The aim is to find the biaxial strain in the (0001) plane at which ScInN2 (R3m) has a strain normal to the plane of -0.870 %, to within 0.100 %. The runs use PBEsol in VASP. The available settings are -1.6, -0.8, +0.8 and +1.6 %, and no others.

The first run, at -1.6 %, gives 1.267 %. The value so far is too high. Since a crystal that is stretched in a plane usually gets thinner across it, the next setting to try is -0.8 %. It gives 0.633 %. Drawing a straight line through the last two results gives roughly +1.10 %. The nearest setting we can use is +0.8 %, and it gives -0.633 %. The direction is right but the step was too short. Going further, to +1.6 %, gives -1.266 %. No setting meets the target. +0.8 % and +1.6 % are neighbours, and -0.870 % lies between their results, but neither is within the tolerance. The closest is +0.8 %, at -0.633 %. A straight line between the two reaches -0.870 % at about +1.10 %.